The task is to bring the volume per atom of Nb2NiWMo4 (P4/mmm) to 15.843 Å³, within 0.010 Å³, by changing the biaxial strain in the (001) plane. Each run is a PET-MAD-S 1.6 calculation in UPET. We can only run the calculation at 0, +0.5, +1 and +1.5 %. No other settings are available.

Our first calculation is at +1.5 %. It yields 15.927 Å³.

The last run gives a value that is too high. The next setting follows from the fact that stretching a crystal usually gives it more volume. It is +1 %, and it gives 15.842 Å³.

The value matches 15.843 Å³ within the tolerance, and no further run is needed.